Calculations with HSE06 in the unnamed code are used to find which of 14 crystals that contain tellurium has a maximum zone-centre phonon frequency without LO shift of 479.98 cm⁻¹, within 10.00 cm⁻¹. They are made for one candidate at a time. Previous calculations provide the volume per atom for all candidates. They are shown in the table that follows.

| candidate | structure | volume per atom (Å³) |
|---|---|---|
| AlAuTe2 | I-42d | 29.98 |
| AgInTe2 | I-42d | 34.21 |
| BeCu3Te4 | P-43m | 24.38 |
| Sb4TeSO4 | Cmmm | 17.20 |
| Mg3HgTe4 | P-43m | 34.13 |
| AlCuTe2 | I-42d | 27.66 |
| MgHgTe2 | I-42d | 34.52 |
| CdCu2SiTe4 | Aem2 | 28.63 |
| Mg3BeTe4 | P-43m | 30.59 |
| Mg3ZnTe4 | P-43m | 32.55 |
| GeTe | R3m | 27.58 |
| Mg3CdTe4 | P-43m | 34.14 |
| HgTe | P3_221 | 33.31 |
| NaAlTe2 | I-42d | 34.03 |

Within crystals that contain tellurium, earlier results show a larger volume per atom mostly paired with a lower maximum zone-centre phonon frequency without LO shift, and this is what guides the choice here.

1. First we calculate Mg3HgTe4, which gives 266.19 cm⁻¹.
2. The value falls short, so we pick BeCu3Te4, whose volume per atom is smaller at 24.38 Å³. It yields 474.86 cm⁻¹.

Its result lies within the tolerance of the target, so this is the crystal sought, found after two runs.